Setting the mean nearest-neighbour distance of AlGaIn2Sb4 (R3m) by variation of share of Sb replaced by As

The question is at which share of Sb replaced by As the mean nearest-neighbour distance of AlGaIn2Sb4 (R3m) reaches 2.583 Å, within 0.010 Å. Calculations with PBE in VASP are used to answer it. It should be recorded that runs were possible at 0, 25, 62.5, 75 and 100 % and at no other settings.

At 25 %, the result was 2.675 Å.

As the value is too high and the direction is not yet known, a second point was calculated at 75 %. The result was 2.555 Å.

A linear estimate from the last two results places the target near 63 %. The run at 62.5 %, the closest setting available, gave 2.583 Å.

This result falls within the accepted tolerance around the target of 2.583 Å. No further setting was tested.